Which thickness of a film with (110) faces puts the density of states near the Fermi level of AlIr (CsCl type) at 0.40 states/eV per atom, within 0.02 states/eV per atom? Calculations with LDA in VASP 6.6.1 settle it. Runs are only available at 4.2, 6.3, 8.4 and 10.5 Å.

Starting at 4.2 Å: 0.78 states/eV per atom. The value from the first run, at the edge of the available settings, is too high. That leaves one direction only, and 6.3 Å gives 0.51 states/eV per atom. Not far enough yet. Going further, to 8.4 Å, gives 0.41 states/eV per atom. That meets the target of 0.40 states/eV per atom within the tolerance, so no further runs are needed.